At which strain along [1-100] under uniaxial stress does the density of Mn3Ir (P6_3/mmc) come to 12.78 g/cm³, within 0.01 g/cm³? Calculations with PBE in VASP are used to answer this. Calculations are available only at the following settings: -2.25, -1.5, -0.75 and 0 %.

At 0 %, the first run yields 12.69 g/cm³.

It is known that stretching a crystal usually lowers its density. As the value was too low, the search moved to -1.5 %, and the result was 12.78 g/cm³. This meets the target within the tolerance. In total, two runs were needed.